## Finding the strain along [100] under uniaxial stress at which Ni3PtSi3Ge (Pm) reaches a given mean nearest-neighbour distance

The question is this. At which strain along [100] under uniaxial stress does the mean nearest-neighbour distance of Ni3PtSi3Ge (Pm) reach 2.3113 Å, within 0.0007 Å? Calculations with PBEsol in Quantum ESPRESSO 7.5 will answer it. Only the settings -3, -1.5, 0, +1.5 and +3 % can be computed. Values between them are not available.

At 0 %, the starting point, the value is 2.3194 Å. So far the result is too high. It is known that stretching a crystal usually moves its atoms apart. The search therefore moves to -3 %. The value there is 2.3116 Å. The target of 2.3113 Å is thus met. The search required two runs.